The goal is a crystal with a Debye temperature of 374.22 K, within 7.00 K, from a pool of 11 crystals that contain silver. Calculations with SevenNet-0, run in SevenNet 0.13.0, check the candidates one by one. For each candidate, the table below gives its mean atomic mass, which is known beforehand.

<table>
<tr><th>candidate</th><th>mean atomic mass (u)</th></tr>
<tr><td>Cu7Ag (P-6m2)</td><td>69.1</td></tr>
<tr><td>Zn2GaAgS4 (I-42m)</td><td>54.6</td></tr>
<tr><td>Ag2HgGeSe4 (I-42m)</td><td>100.6</td></tr>
<tr><td>TiAl2Ag (P4/mmm)</td><td>52.4</td></tr>
<tr><td>NiCu2Ag (Cm)</td><td>73.4</td></tr>
<tr><td>Ag2HgSiTeSe2O (Cm)</td><td>93.2</td></tr>
<tr><td>Ca3Ag3As2P (P-62m)</td><td>69.4</td></tr>
<tr><td>Al2CuAg (R3m)</td><td>56.3</td></tr>
<tr><td>GaAgSn2O6 (R3)</td><td>51.1</td></tr>
<tr><td>YAgSO (R3m)</td><td>61.2</td></tr>
<tr><td>TaNbAg2O6 (R3)</td><td>58.6</td></tr>
</table>

Among crystals that contain silver, a higher mean atomic mass has mostly gone with a lower Debye temperature in earlier results, and the search uses this to pick candidates.

The first candidate is TaNbAg2O6, with a Debye temperature of 229.32 K.

The result lies below the target. We move to a crystal with a lower mean atomic mass, GaAgSn2O6 (51.1 u), and get 377.28 K.

That is close enough to the target to end the search, after two runs, with this crystal.